Using PBE in VASP, we search for the biaxial strain in the (001) plane at which the in-plane stress of ZrHfGe2O8 (I-4) equals -9.466 GPa within 0.900 GPa. You can only run the calculation at the following settings: -2, -1, +1 and +2 %.

At +1 %, the first calculation gives 4.224 GPa. We move to -1 %, since the value so far is too high and more stretching needs more tensile stress. This run gives -4.735 GPa. Fitting a straight line through the last two runs gives about -2.1 % for the target. The next run is therefore at -2 %, the nearest available setting, and gives -9.600 GPa. That meets the target of -9.466 GPa within the tolerance, and the search ends.

For reference, the following table collects every run from this section in the order they were done.

\begin{tabular}{lr}
\hline
strain (\%) & in-plane stress (GPa) \\
\hline
1 & 4.224 \\
-1 & -4.735 \\
-2 & -9.600 \\
\hline
\end{tabular}